The question is which of 11 crystals of space group R3m that contain bromine has an elastic constant C11 of 48 GPa, within 4 GPa. The elastic constant C11 is calculated for one candidate at a time, with PET-OMat-S+D3(BJ) in UPET 0.3.1.

We already have the mean nearest-neighbour distance of each candidate from earlier calculations. The values are as follows.

```
candidate  mean nearest-neighbour distance (Å)
ZnCdBrN                                   2.38
Ti2BrN2Cl                                 2.23
Mg2PBr                                    2.48
Cd2AsBr                                   2.65
CdHgAsBr                                  2.65
Hf2BrN2Cl                                 2.34
KLaBrN                                    2.77
Zn2PBr                                    2.36
Zr2BrN2Cl                                 2.36
Mg2AsBr                                   2.56
Hg2BrN                                    2.36
```

We use a rule from earlier results for crystals of space group R3m that contain bromine. In these crystals, the elastic constant C11 mostly falls as the mean nearest-neighbour distance rises. So a larger mean nearest-neighbour distance points to a lower elastic constant C11.

The search begins with Mg2AsBr, which gives 62 GPa. This result is too high. A crystal with a larger mean nearest-neighbour distance is tried next. That is CdHgAsBr, with a mean nearest-neighbour distance of 2.65 Å. It gives 49 GPa. The value meets the target of 48 GPa. The search ends with this crystal.